# Searching crystals of space group P6/mmm for a given volume per atom

Which of 8 crystals of space group P6/mmm has a volume per atom of 15.84 Å³, within 0.40 Å³? The volume per atom was calculated for one candidate at a time with revPBE+D3(BJ) in VASP. The known mean atomic masses of the candidates are as follows.

```
candidate  mean atomic mass (u)
TiB2                       23.2
La2O3                      65.2
Ti                         47.9
HfB2                       66.7
MgB2                       15.3
Ge                         72.6
Si                         28.1
ZrB2                       37.6
```

Among crystals of space group P6/mmm, a higher mean atomic mass has in earlier results mostly gone together with a larger volume per atom, and the search makes use of this. The search begins with MgB2, which gives 9.13 Å³. The value lies below the target. Ti, whose mean atomic mass is higher at 47.9 u, is therefore calculated next and gives 15.74 Å³. This is the crystal that was looked for, and the search concludes after two runs.